**Screening of crystals of two elements for a target maximum atomic spin moment**

The search concerns which of 12 crystals of two elements has a maximum atomic spin moment of 1.07 μB to within 0.10 μB. Candidates are evaluated one by one using PBEsol+SOC in VASP 6.6.1. Structural relaxation was performed separately, using PBEsol, before the properties were computed. For each candidate, the density of states near the Fermi level obtained in earlier calculations is summarised in the table below.

```
candidate  structure  DOS within 0.2 eV of the Fermi level (states/eV per atom)
VSe2          rutile                                                       0.86
CoNi       CsCl type                                                       1.78
CoNi2      CdI2 type                                                       1.19
CeSi            Pnma                                                       3.40
MnCo       CsCl type                                                       0.90
Mn3As          Pm-3n                                                       1.51
MnSn2         P4/mmm                                                       0.70
MnZn2         P4/mmm                                                       0.77
FeMo       CsCl type                                                       1.04
GaFe3       P6_3/mmc                                                       0.76
Fe3N           P-6m2                                                       1.22
MnRu       CsCl type                                                       0.65
```

Earlier results for crystals of two elements show that a higher density of states near the Fermi level mostly goes with a smaller maximum atomic spin moment, and this trend is used to guide the choice of candidates.

A value of 1.66 μB is obtained for CoNi2, the first candidate.

A higher density of states near the Fermi level is sought next because the value is too high, and Mn3As, with a density of states near the Fermi level of 1.51 states/eV per atom, gives 1.12 μB.

With this value, the target of 1.07 μB is reached, and this crystal was taken as the answer after two runs.